At which share of Ir replaced by Cu does the lattice parameter a of Ir (fcc) reach 3.64 Å, within 0.01 Å? Calculations with PBEsol in Quantum ESPRESSO are used to answer this. Calculations are available at 0, 25, 75 and 100 % and at no other settings.

Starting at 100 % gives a value of 3.56 Å. Too low a value from the first run, made at the end of the available range, leaves only one direction open. The next run therefore uses 75 % and gives 3.64 Å. The target of 3.64 Å is thereby met within the tolerance, after two runs in all.